Identifying a crystal with a prescribed volume per atom among crystals of space group P-6m2

We searched among 9 crystals of space group P-6m2 for one with a volume per atom of 13.9 Å³, within 0.2 Å³, calculating the volume per atom with PET-OMat-S in UPET for one candidate at a time. The mean atomic mass of each candidate is already known and is listed in the following table.

<table>
<tr><th>candidate</th><th>mean atomic mass (u)</th></tr>
<tr><td>Ta2NbCN2</td><td>82.47</td></tr>
<tr><td>Zr3Hf2Pb</td><td>139.64</td></tr>
<tr><td>V3Mn3Pb2</td><td>91.50</td></tr>
<tr><td>TaNb3N4</td><td>64.46</td></tr>
<tr><td>MgMn6AlGa2As3</td><td>57.32</td></tr>
<tr><td>Ru9Mo</td><td>100.56</td></tr>
<tr><td>Ti2Nb3N5</td><td>44.45</td></tr>
<tr><td>Co2PdRuGe2</td><td>78.44</td></tr>
<tr><td>NbCo4W</td><td>85.41</td></tr>
</table>

Earlier results for crystals of space group P-6m2 show that those with a higher mean atomic mass mostly also have a larger volume per atom, and this trend guided the choice among the candidates.

We began with TaNb3N4, for which the calculation yields 10.9 Å³. The value falls short of the target, and we therefore selected NbCo4W, whose mean atomic mass of 85.41 u is higher. Its calculation gives 12.4 Å³. A straight line through the last two results puts the target at a mean atomic mass of about 106.36 u. Of the candidates left, Ru9Mo comes nearest, with 100.56 u. It gives 14.0 Å³. Its value matches the target of 13.9 Å³ within the tolerance, so this is the crystal that was sought.